Calculations with PBEsol in VASP are used to find the pressure at which the lattice parameter a of TiRuBi2O6 (C2/m) equals 5.646 Å within 0.010 Å. Runs are restricted to 0, 4, 8, 12 and 16 GPa, and the search is confined to these settings.

The search begins at 0 GPa, with a result of 5.845 Å. It is known that pressure usually shortens the lattice parameters. Because the current value is too high, the next run used 4 GPa and obtained 5.765 Å.

That moved toward the target without reaching it, so the search goes on to 8 GPa, which gives 5.704 Å. A linear estimate puts the target at roughly 11.8 GPa, so the next run is at 12 GPa, the closest setting. It gives 5.651 Å. At 12 GPa, the value of 5.651 Å meets the target of 5.646 Å, after four runs in all.